Screening sheets that contain zirconium for a given value of electron affinity

The electron affinity of 13 sheets that contain zirconium is calculated one by one with PBE+D3(BJ) in GPAW until one comes within 0.020 eV of 5.214 eV. Earlier calculations give the following mean nearest-neighbour distance for each of the candidates.

```
candidate                  form  mean nearest-neighbour distance (Å)
ZrHfS4                 2 layers                               2.5452
ZrHfTiSe6          single layer                               2.6031
ZrSe3              single layer                               2.5579
ZrTe5                  2 layers                               2.8925
ZrHfSe4            single layer                               2.6765
ZrHf4Se10          single layer                               2.6746
ZrHf3S8                2 layers                               2.5440
Zr2HfS6            single layer                               2.5512
ZrSnS4                 4 layers                               2.5537
ZrSe2                  4 layers                               2.6835
ZrHfSe3S           single layer                               2.6092
ZrSeS      parallel, Se over Se                               2.5978
Zr3Se2S4               2 layers                               2.5820
```

Since earlier results for sheets that contain zirconium show that those with a larger mean nearest-neighbour distance mostly have a smaller electron affinity, the mean nearest-neighbour distance of each candidate offered a guide to where its electron affinity would lie.

The search starts with ZrHf4Se10, which gives an electron affinity of 5.020 eV. This is below the target, and ZrHfSe3S is chosen next for its smaller mean nearest-neighbour distance of 2.6092 Å. It yields 5.124 eV. The last two results, joined by a straight line, point to a mean nearest-neighbour distance of about 2.5526 Å. Running ZrSnS4 (2.5537 Å), the nearest remaining, gives 6.394 eV. A straight line through the last two results puts the target at a mean nearest-neighbour distance of about 2.6053 Å. Of the candidates left, ZrHfTiSe6 comes nearest (2.6031 Å), and it gives 5.231 eV. This is the crystal sought, since its result meets the target of 5.214 eV.